Crystals of space group R32 screened for a prescribed band gap

A band gap of 1.353 eV, within 0.200 eV, is the target of this search among 11 crystals of space group R32. For each candidate, the band gap is obtained from a separate PBEsol calculation in VASP.

Values of mean nearest-neighbour distance from earlier calculations are given for each candidate in the following table.

| candidate | mean nearest-neighbour distance (Å) |
|---|---|
| Sc3AlO6 | 1.979 |
| TaNb2N3 | 2.212 |
| BaHfBi2O6 | 2.145 |
| Hf3CN | 2.241 |
| LaLu2YO6 | 2.175 |
| LiNb2AgO6 | 2.022 |
| LaSc2SbO6 | 2.119 |
| InPd5 | 2.758 |
| Mg3V2As3 | 2.613 |
| GaInSe3 | 2.613 |
| RbLiTa2O6 | 2.109 |

Among crystals of space group R32, earlier results show that the band gap is mostly smaller where the mean nearest-neighbour distance is larger. The candidates are chosen with this in mind.

The search starts with Sc3AlO6, which gives 4.183 eV.

This result is above the target, so a crystal with a larger mean nearest-neighbour distance is taken next: Mg3V2As3, whose mean nearest-neighbour distance is 2.613 Å. It gives 0.000 eV.

The last result falls short of the target. A candidate with a smaller mean nearest-neighbour distance is therefore calculated: TaNb2N3 (2.212 Å), which yields 0.000 eV.

A smaller mean nearest-neighbour distance is sought in the next candidate because the last result lies below the target. This leads to LiNb2AgO6, with 2.022 Å, which gives 1.311 eV.

The search ends here, since this crystal reaches the target of 1.353 eV within the tolerance after four runs.